This search goes through 10 lead-doped crystals to find a substitution energy of 1.058 eV, within 0.100 eV. One candidate is calculated at a time, using PBEsol in CP2K.

The table below gives the distance to the site's neighbours of every candidate, taken from earlier calculations.

| candidate | crystal structure | defect | mean distance to neighbours (Å) |
|---|---|---|---|
| SrF2 | I4/mmm | Pb-doped, −2.25% biaxial strain in the (001) plane, cell of 24 atoms | 2.5328 |
| CaSb2 | Cmcm | Pb-doped, cell of 24 atoms | 3.2279 |
| Ba4Bi3 | I-43d | Pb-doped, cell of 28 atoms | 3.8023 |
| AlNi2AuSb2 | R3m | Pb-doped, cell of 24 atoms | 2.6348 |
| Ba2NaLiH6 | Fm-3m | Pb-doped, cell of 40 atoms | 2.2659 |
| AlBSb2 | R3m | Pb-doped, cell of 28 atoms | 2.8543 |
| GaInTe2 | I4/mcm | Pb-doped, cell of 32 atoms | 3.4927 |
| SnSe | rock salt | Pb-doped, cell of 32 atoms | 3.0459 |
| InMo3Te3 | P6_3/m | Pb-doped, cell of 28 atoms | 3.5029 |
| InNi3Sn2 | P6/mmm | Pb-doped, cell of 36 atoms | 2.6864 |

Among lead-doped crystals, a larger distance to the site's neighbours mostly goes with a lower substitution energy, according to earlier results. The search uses this as a guide.

Pb-doped SrF2 is calculated first. The result is 4.738 eV. Since the value is too high, Pb-doped Ba4Bi3 is chosen next for its larger distance to the site's neighbours, 3.8023 Å. It gives 1.065 eV. The result meets the target value 1.058 eV. This crystal is the one sought, found after two runs.